To identify a crystal with an ionisation energy of 5.741 eV (tolerance 0.090 eV) among 13 films with (001) faces, PBEsol calculations were run in Quantum ESPRESSO 7.5 for one candidate at a time.

The table below gives the band gap for each candidate, as obtained in previous calculations.

| candidate | crystal structure | film | band gap (eV) |
|---|---|---|---|
| CaBr2(001) | Pnnm | 10.8 Å | 4.36 |
| Ag2CO3(001) | P2_1/m | 9.8 Å | 1.12 |
| Zr2N2O(001) | Pnma | 8.4 Å | 1.69 |
| ZrS2(001) | P2_1/c | 6.2 Å | 1.21 |
| AlGaCu2O4(001) | Pnnm | 7.3 Å | 1.01 |
| CaTe(001) | rock salt | 12.6 Å | 1.55 |
| ScGaO3(001) | Pnma | 10.0 Å | 2.91 |
| TiO2(001) | Pnma | 18.0 Å | 2.68 |
| TiGeO4(001) | I4_1/a | 10.2 Å | 2.56 |
| Na3PS4(001) | – | 14 Å, S at the surface | 2.37 |
| HfTiO4(001) | C2/m | 21.7 Å | 2.88 |
| Sc2GaN3(001) | I4/mmm | 19.7 Å | 0.20 |
| TaAgS3(001) | Pnma | 12.3 Å | 0.39 |

Among films with (001) faces, earlier results showed that the ionisation energy was mostly higher where the band gap was larger, and candidates were chosen accordingly.

The initial candidate, TiO2(001), gave an ionisation energy of 6.649 eV.

The result was too high, so a crystal with a smaller band gap was chosen next: Zr2N2O(001), with a band gap of 1.69 eV. It gave 5.431 eV.

Since the value fell short of the target, the next candidate had a larger band gap. This was Na3PS4(001) (2.37 eV), which gave 5.736 eV.

This crystal met the requirement, and the search ended after three runs.